## Finding a target density among crystals that contain sulfur

We look among 12 crystals that contain sulfur for one with a density of 4.92 g/cm³, within 0.10 g/cm³. The density is calculated with Stillinger-Weber in LAMMPS 22 Jul 2025, one candidate after another. The known values of the mean atomic mass for all candidates are collected in the table below.

| candidate | structure | mean atomic mass (u) |
|---|---|---|
| Cd3HgTe2SeS | P3m1 | 113 |
| Zn3HgTeS3 | Cm | 78 |
| Cd5Te2SeS2 | R3m | 96 |
| Cd6Te2SeS3 | Pmm2 | 92 |
| Zn5TeSe2S2 | R3m | 68 |
| Hg8Te4SeS3 | P3m1 | 143 |
| Hg4TeSeS2 | Cm | 134 |
| Zn4CdSe2S3 | R3m | 63 |
| Zn4HgTe2SeS2 | R3m | 86 |
| Cd2HgSeS2 | I-4m2 | 95 |
| Hg3TeS2 | I-4m2 | 132 |
| Hg5SeS4 | I-4m2 | 121 |

To guide the choice, we rely on earlier results for crystals that contain sulfur: in these, a higher mean atomic mass is mostly found together with a higher density.

The first candidate is Hg3TeS2. Its density is 7.94 g/cm³. This is too high, so the next candidate should have a lower mean atomic mass. We take Zn4CdSe2S3, with a mean atomic mass of 63 u, and obtain 4.74 g/cm³. If the value changed linearly with the mean atomic mass, the target would lie at about 67 u. Of the candidates still open, Zn5TeSe2S2 (68 u) is the closest, and it gives 4.91 g/cm³. Since the result falls within the tolerance, the search ends with this crystal.